Here the aim is to find, among 15 crystals that contain rubidium, one with a band gap of 7.2 eV, within 0.3 eV. The calculations use PBEsol in Elk 10.4.9 and cover one candidate at a time. All structures had first been relaxed with r2SCAN.

The table below lists the mean atomic mass of each candidate. These values are already known.

| candidate | structure | mean atomic mass (u) |
|---|---|---|
| RbLaS2 | R-3m | 72.1 |
| Rb2LaAgCl6 | Fm-3m | 63.0 |
| RbZnF3 | cubic perovskite | 41.6 |
| RbBr | rock salt | 82.7 |
| Rb2NbSbO6 | Fm-3m | 48.2 |
| RbMgF3 | cubic perovskite | 33.4 |
| Rb2NbVO6 | Fm-3m | 41.1 |
| RbWP2F | P4/mmm | 70.1 |
| RbCdF3 | cubic perovskite | 51.0 |
| RbWAs2F | P4/mmm | 87.6 |
| RbWN2F | P4/mmm | 63.3 |
| RbCaF3 | cubic perovskite | 36.5 |
| RbAu5 | P6/mmm | 178.4 |
| Rb2TaNbO6 | Fm-3m | 54.1 |
| Rb2NbBiO6 | Fm-3m | 56.9 |

For crystals that contain rubidium, a higher mean atomic mass mostly goes with a smaller band gap. The search uses this as a guide.

The search begins with Rb2NbVO6, which gives 0.6 eV.

This lies below the target. A crystal with a lower mean atomic mass is tried next: RbMgF3, at 33.4 u. The result is 7.1 eV.

This is the crystal that was looked for. The search ends here.